The strain along [11-20] under uniaxial stress that gives HgSiPN (P3m1) a chosen transverse strain

The task is to find a strain along [11-20] under uniaxial stress for HgSiPN (P3m1). At that strain along [11-20] under uniaxial stress, the transverse strain should be 0.17 %, within 0.04 %. Calculations with rSCAN in VASP answer this. The settings at which a calculation may be performed are restricted to -1.5, -0.75, +0.75 and +1.5 %.

The search begins at +0.75 %. There the value is −0.18 %.

So far the result was too low. It is known that a crystal that is stretched in one direction usually shrinks across it. That pointed to −0.75 % as the next setting. The run gave 0.18 %.

The target is met within the tolerance. That ends the search after two runs.